From a set of 12 crystals with the wurtzite structure, a crystal with a band gap of 2.5 eV, within 0.2 eV, is to be found by successive PBEsol0 calculations with PySCF. The crystal structures were not relaxed in these calculations but taken from a prior relaxation with PBE.

The mean atomic mass of each candidate, known beforehand, is listed below.

\begin{tabular}{lr}
\hline
candidate & mean atomic mass (u) \\
\hline
CdSe & 95.69 \\
AlP & 28.98 \\
CdTe & 120.00 \\
AlN & 20.49 \\
AlSb & 74.37 \\
InAs & 94.87 \\
CdS & 72.23 \\
BN & 12.41 \\
CuI & 95.22 \\
InSb & 118.29 \\
AlAs & 50.95 \\
GaN & 41.87 \\
\hline
\end{tabular}

Candidates are selected on the basis that, for crystals with the wurtzite structure, earlier results mostly link a higher mean atomic mass with a smaller band gap.

A value of 3.5 eV is obtained for AlP, the first candidate.

Since this result is too high, a crystal with a higher mean atomic mass is selected next: AlAs, with 50.95 u, which gives 3.0 eV.

A linear estimate from the last two results puts the target near a mean atomic mass of 72.92 u. The nearest remaining candidate, CdS, with 72.23 u, yields 2.4 eV.

CdS meets the target of 2.5 eV with 2.4 eV, after three runs.